Among 11 crystals that contain cadmium, we seek a crystal whose formation energy equals -1.847 eV/atom to within 0.050 eV/atom. Candidates are calculated one after the other with PBE, using Quantum ESPRESSO. Earlier calculations provide the volume per atom for all candidates. These values are collected below.

| candidate | structure | volume per atom (Å³) |
|---|---|---|
| Cd2Hg2Te2SeS | Pmm2 | 32.4 |
| CdSn2S3 | P-3m1 | 23.7 |
| MnCdSe2 | R-3m | 21.8 |
| CdSnTeS | P4/mmm | 27.2 |
| SrCdO2 | P4/mmm | 15.6 |
| Zn3Cd2TeS4 | R3m | 24.2 |
| ZnCdSe2 | P3m1 | 26.6 |
| Be3CdS4 | P3m1 | 17.0 |
| MgZn3CdO5 | R3m | 13.1 |
| Cd4Te2SeS | C2/m | 25.2 |
| Cd3Sn2PbS6 | Pm | 23.5 |

In earlier results for crystals that contain cadmium, the volume per atom and the formation energy mostly rise together, a larger volume per atom corresponding to a higher formation energy. This trend directs the search.

1. The first candidate is Cd2Hg2Te2SeS, whose formation energy comes out as -0.322 eV/atom.
2. The value lies above the target. Choosing a smaller volume per atom, the next candidate is SrCdO2 at 15.6 Å³, giving -1.838 eV/atom.

The crystal thus meets the target of -1.847 eV/atom, and no further candidate is examined.